# Finding the pressure at which SnF4 (C2/c) reaches a target band gap

Which pressure gives SnF4 (C2/c) a band gap of 5.65 eV? We accept results within 0.01 eV. The calculations use VASP 6.6.1 with mTASK. The atomic positions and cells had been relaxed with HSE06+D3 before these runs. The choice is limited to 0, 1, 2, 3 and 4 GPa. A run at a setting in between is not possible.

Our first calculation is at 0 GPa. It yields 5.57 eV.
The first run used the setting at one end of the range, and its result was too low. Only settings on one side remain. The next run uses 2 GPa and gives 5.62 eV.
A linear estimate puts the target at about 3.2 GPa. We choose the nearest setting, 3 GPa. The run gives 5.65 eV.
That is within the tolerance, so the search stops here.